### Matching a required bulk modulus within a set of crystals of space group Cm

For 14 crystals of space group Cm, the bulk modulus is calculated with PET-OMat-S+D3(BJ) in UPET 0.3.1, candidate by candidate, until one reaches 64.3 GPa within 2.0 GPa. Earlier calculations give the mean nearest-neighbour distance of each candidate, listed below.

```
candidate     mean nearest-neighbour distance (Å)
AlGaIn4Se3S3                               2.5412
AlGaInAs3                                  2.4857
Ga2In4TeSe5                                2.6039
Sb6Te8Se                                   2.9896
AlGa4As5                                   2.4575
Cd3HgTe3Se                                 2.7468
GeSnBi4Te8                                 3.0186
Cd3HgTe2SeS                                2.6380
ScSb3Te2Se4                                2.8121
AlGaIn3AsP4                                2.4267
TiSn3SeS7                                  2.5145
BiSbSe2S                                   2.7698
Ga2InSe3                                   2.5198
Sc5AlGaN7                                  2.1568
```

In crystals of space group Cm, the bulk modulus is mostly lower when the mean nearest-neighbour distance is larger, as earlier results show. The search uses this trend to pick candidates.

The search starts with Ga2In4TeSe5, which gives 27.3 GPa. With the value too low, AlGa4As5 follows, with a smaller mean nearest-neighbour distance of 2.4575 Å. It yields 67.8 GPa. Drawing a straight line through the last two results places the target near a mean nearest-neighbour distance of 2.4702 Å. Next is AlGaInAs3 (2.4857 Å), which gives 63.2 GPa. This crystal is the one that was looked for, and the search ends after three runs.